## The volume per atom of crystals of space group Pm and the search for a target value

Which of 10 crystals of space group Pm has a volume per atom of 14.035 Å³, within 0.800 Å³? We calculated the volume per atom with PBE in VASP, one candidate at a time. The table gives the mean atomic mass, known beforehand for all candidates.

| candidate | mean atomic mass (u) |
|---|---|
| Ga3As3N8 | 39.0 |
| Ti4Ge3C | 52.7 |
| Cd3HgSb4S8Cl4 | 71.2 |
| Fe3NiP4 | 43.8 |
| Al3InSb4 | 85.4 |
| Y2GaBN4 | 39.3 |
| ZrTi2MoSi4 | 49.4 |
| MgZnCd2O4 | 47.3 |
| In3CoAg2Sn2 | 107.1 |
| Mn2ZnCdTe4 | 99.8 |

For crystals of space group Pm, earlier results show that the volume per atom is mostly larger where the mean atomic mass is higher. The search made use of this.

1. The first calculation, for Mn2ZnCdTe4, gives 32.419 Å³.
2. The value is too high. The next candidate, Y2GaBN4, has a lower mean atomic mass of 39.3 u and gives 12.252 Å³.
3. The linear estimate for the mean atomic mass is 44.6 u. Among those left, Fe3NiP4 is closest, at 43.8 u. Its value is 11.541 Å³.
4. The result for Fe3NiP4 moved away from the target, against the rule of thumb. The mean atomic mass is not all that counts. To raise the result, we chose Ti4Ge3C, whose mean atomic mass is higher (52.7 u). This gives 17.139 Å³.
5. A straight line through the last two results points to a mean atomic mass near 47.8 u. The nearest candidate left is MgZnCd2O4 (47.3 u), and it gives 14.504 Å³.

The result lies within the tolerance. This crystal is the one sought for a target of 14.035 Å³, found after five runs.